Using VASP with PBEsol, we search for the strain along [001] under uniaxial stress giving BaSrTi2O6 (P4/mmm) a density of 5.702 g/cm³, within 0.009 g/cm³. We can run at -3, -1.5, 0, +1.5 and +3 % only.

Starting at 0 %, the calculation yields 5.655 g/cm³. So far the result is too low. Given that stretching a crystal usually lowers its density, -3 % is the natural next step, and it gives 5.740 g/cm³. A straight line through the last two runs reaches the target at about -1.7 %. The nearest available setting is -1.5 %, which gives 5.697 g/cm³. Target reached: -1.5 % gives 5.697 g/cm³, using three runs in total.